This search targets a mean nearest-neighbour distance of 2.393 Å, within 0.004 Å, for Al4SbAsP2 (Pmm2), varying the pressure. All runs use PBEsol in GPAW 26.7.0. Calculations are available only at the following settings: 0, 2, 4 and 8 GPa.

The first run, at 2 GPa, gives 2.414 Å.

It is known that pressure usually brings the atoms closer together. As the value was too high, the search moved to 8 GPa, and the result was 2.363 Å.

From a straight line through the two latest runs, the target lies at about 4.5 GPa. The nearest setting available is 4 GPa. It gives 2.395 Å.

This lies within the tolerance of the target value, and the search ends here.